Screening crystals of space group R-3m for a target minimum direct gap

There are 12 crystals of space group R-3m to choose from. The aim is a minimum direct gap of 0.7 eV, within 0.1 eV. Candidates are calculated one after the other with LDA in SIESTA. Earlier calculations give the volume per atom of each candidate. The table lists them.

```
candidate  volume per atom (Å³)
CaHgO2                   16.200
MgPbS2                   21.198
MgHgS2                   23.251
GaP                      19.958
AlSiS                    20.896
MgZnS2                   22.084
NaAlO2                    9.124
KScO2                    12.959
YAgO2                    15.788
PbBi2Te4                 33.104
NaSbN2                   12.486
InAgO2                   14.353
```

Among crystals of space group R-3m, a larger volume per atom mostly goes with a smaller minimum direct gap. Earlier results show this. We use it to choose the next candidate.

The search begins with KScO2, which gives 4.0 eV. This result is too high. A crystal with a larger volume per atom is tried next. That is MgHgS2, with a volume per atom of 23.251 Å³. It gives 1.8 eV. The result is too high. The search moves to a larger volume per atom. The next candidate is PbBi2Te4, at 33.104 Å³. It yields 0.4 eV. The closest result of the search was 0.4 eV, found for PbBi2Te4. By the guiding rule and the values obtained, the wanted volume per atom lies between 23.251 Å³ and 33.104 Å³. None of the untried candidates reaches that range. The search ends at this point.